Using PBEsol in VASP 6.6.1, we look for the biaxial strain in the (110) plane that brings the in-plane stress of Na2S (antifluorite) to 0.741 GPa, within 0.200 GPa. We restrict the search to -3, -1.5, +1.5 and +3 %, since these are the only settings at which a run is possible.

We start with -3 % and obtain -2.030 GPa. The last value is too low, and more stretching needs more tensile stress. So we step to -1.5 %, where the calculation returns -0.955 GPa. We fit a straight line to the last two runs and read off about +0.9 %. The run at +1.5 %, nearest to that, gives 0.860 GPa. With this value inside the tolerance, the search is complete after three runs.